# Finding the biaxial strain in the (0001) plane that gives KBiTe2 (R-3m) a chosen mean nearest-neighbour distance

Runs with r2SCAN in the unnamed plane-wave code are used to find the biaxial strain in the (0001) plane that brings the mean nearest-neighbour distance of KBiTe2 (R-3m) to 3.279 Å, within 0.001 Å. The choice is limited to -0.8, 0, +0.8 and +1.6 %, since runs are possible only there.

A first run at 0 % yields 3.262 Å. The value so far is too low. Since stretching a crystal usually moves its atoms apart, the next setting is +1.6 %, which gives 3.279 Å. This is within the tolerance, so the search ends after two runs.